## Which pressure gives MgPbS2 (R3m) the wanted lattice parameter a

I looked for the pressure that brings the lattice parameter a of MgPbS2 (R3m) to 4.074 Å, within 0.010 Å, using LDA in SIESTA 5.4.2 and trying one setting after another. I should add that I can only run the calculations at 0, 1.5, 3 and 6 GPa and at nothing in between.

I started at 1.5 GPa and got 4.019 Å. The value so far was too low, and since pressure usually shortens the lattice parameters, the next setting had to lie on the side that corrects this. I chose 0 GPa, which gave 4.075 Å. Since this lies within the tolerance, the search was complete after two runs.